For ZrTi3CrN5 (I4mm), the maximum atomic spin moment is to be brought to 2.194 μB, within 0.006 μB, by varying the biaxial strain in the (001) plane. Calculations with r2SCAN+rVV10 in the unnamed code supply the values. The structures used here are those obtained by relaxation with PBEsol. Only the settings -2.4, -1.6, -0.8 and 0 % can be computed.

The search begins at 0 %, which gives 2.273 μB. A value too high at the extreme setting leaves settings on one side only. Of these, -1.6 % comes next. Its result is 2.194 μB. This is within the tolerance, and the search ends.